**Search over the pressure for a target minimum direct gap in ZnTe (zinc blende)**

Calculations with PBEsol (Quantum ESPRESSO) are used to find the pressure that brings the minimum direct gap of ZnTe (zinc blende) to 1.428 eV, within 0.008 eV. Calculations are available only at the following settings: 0, 0.5, 1, 1.5 and 2 GPa.

An initial run at 0 GPa gives 1.267 eV. An extreme setting was tried first. Its result was too low, which leaves only the settings on one side of it. Of these, 1 GPa is run next and gives 1.351 eV. A linear fit to the two most recent results places the target near 1.92 GPa. At 2 GPa, the nearest setting available, the result is 1.433 eV. As this is within tolerance of the target value, no further runs are needed.